## Lattice parameter c of Mg2As2O7 (C2/m) as a function of share of O replaced by P

At what share of O replaced by P does the lattice parameter c of Mg2As2O7 (C2/m) reach 5.13 Å, within 0.08 Å? Calculations with PBE in VASP answer this. Only a limited set of settings is available. It consists of 0, 4.76, 7.14 and 14.29 %.

We start at 14.29 %. The result is 5.33 Å. At the end of the range, the first run gave a value that is too high. That leaves settings on one side only. Next is 4.76 %, which gives 4.94 Å. Draw a straight line through the last two results. It hits the target at about 9.4 %. We run the nearest setting, 7.14 %, and get 4.95 Å. No setting meets the tolerance. The target of 5.13 Å lies between the results for 7.14 % and 14.29 %, which are neighbours. Neither is close enough. The closest is 7.14 %, with 4.95 Å. A straight line between the two results reaches the target at about 10.5 %.